Calculations with MACE-MPA-0, run in MACE, are used here to find which of 10 crystals that contain titanium has a Young's modulus of 415.0 GPa, within a tolerance of 10.0 GPa, testing one candidate at a time.

Here is the volume per atom for each candidate, as found in earlier calculations.

<table>
<tr><th>candidate</th><th>structure</th><th>volume per atom (Å³)</th></tr>
<tr><td>Mg2HfTiO6</td><td>P4/mmm</td><td>12.57</td></tr>
<tr><td>Ti3GeN4O2</td><td>P1</td><td>16.25</td></tr>
<tr><td>BaTiAl2O6</td><td>P2_1/m</td><td>14.12</td></tr>
<tr><td>TiTaC2</td><td>P4/mmm</td><td>10.67</td></tr>
<tr><td>Ti4CuPd</td><td>P4/mmm</td><td>18.50</td></tr>
<tr><td>TiTaAl2</td><td>Pmmm</td><td>16.30</td></tr>
<tr><td>Hf2Ti2CN3</td><td>Pmm2</td><td>10.82</td></tr>
<tr><td>SrTi2GeO6</td><td>P4/mmm</td><td>12.06</td></tr>
<tr><td>TiVCN</td><td>P3m1</td><td>9.22</td></tr>
<tr><td>HfTiSn2O8</td><td>P-1</td><td>12.13</td></tr>
</table>

Earlier results for crystals that contain titanium show that those with a larger volume per atom mostly have a lower Young's modulus. This trend guides the choice among the candidates.

We start with Ti3GeN4O2. Its Young's modulus is 73.8 GPa.

The result is below the target. Turning to a crystal with a smaller volume per atom, we pick TiTaC2 (10.67 Å³) and get 547.1 GPa.

A straight line through the last two results puts the target at a volume per atom of about 12.23 Å³. Of the candidates left, HfTiSn2O8 comes nearest (12.13 Å³), and it gives 236.2 GPa.

Joining the last two results with a straight line points to a volume per atom near 11.29 Å³. The closest remaining candidate is Hf2Ti2CN3, at 10.82 Å³, which yields 418.3 GPa.

With this, the target of 415.0 GPa is met within the tolerance, and the search among the crystals is over.